Dependence of the volume per atom of LiInO2 (R-3m) on strain along [0001] under uniaxial stress

The aim is to find the strain along [0001] under uniaxial stress at which LiInO2 (R-3m) has a volume per atom of 10.73 Å³ within 0.01 Å³, using PET-OMAD-S calculations in UPET. Runs are available only at -1.5, -0.75, 0, +0.75 and +1.5 %.

The first run, at 0 %, gives 10.86 Å³. The last result is too high. Given that stretching a crystal usually gives it more volume, the search continues with −1.5 %. The result there is 10.73 Å³. The value falls inside the tolerance, and the search ends here.